## A crystal with a set maximum zone-centre phonon frequency without LO shift among crystals that contain phosphorus

Goal: find among 11 crystals that contain phosphorus one with a maximum zone-centre phonon frequency without LO shift of 1055.37 cm⁻¹ within 30.00 cm⁻¹. Candidates are calculated one after another using MACE-MPA-0 in MACE. Earlier calculations give the mean nearest-neighbour distance for every candidate. These values are listed here.

| candidate | structure | mean nearest-neighbour distance (Å) |
|---|---|---|
| TaNb3P4 | C2 | 2.513 |
| WPO5 | P4/nmm | 1.633 |
| AlIn2As2P | P3m1 | 2.535 |
| In4Sb3P | Pmm2 | 2.723 |
| Na2PClO8 | P3 | 1.619 |
| Y4PClO4 | P2/m | 2.372 |
| AlB2PN2 | I-4m2 | 1.752 |
| Ga2AsP | P-4m2 | 2.417 |
| Au2PbP2 | Cmcm | 2.425 |
| TiFeP | half-Heusler | 2.375 |
| AlInBiP | P3m1 | 2.587 |

For crystals that contain phosphorus, earlier results link mean nearest-neighbour distance and maximum zone-centre phonon frequency without LO shift. A larger mean nearest-neighbour distance mostly means a lower maximum zone-centre phonon frequency without LO shift. The next candidate is chosen on that basis. TiFeP is calculated first. It gives 274.02 cm⁻¹. That is too low. Next comes a crystal with a smaller mean nearest-neighbour distance: Na2PClO8, at 1.619 Å. It gives 1098.41 cm⁻¹. Drawing a straight line through the last two results gives a mean nearest-neighbour distance of about 1.658 Å. WPO5, at 1.633 Å, is the nearest candidate left. Its result is 1042.53 cm⁻¹. The target was 1055.37 cm⁻¹. This crystal meets it. No further candidates are needed.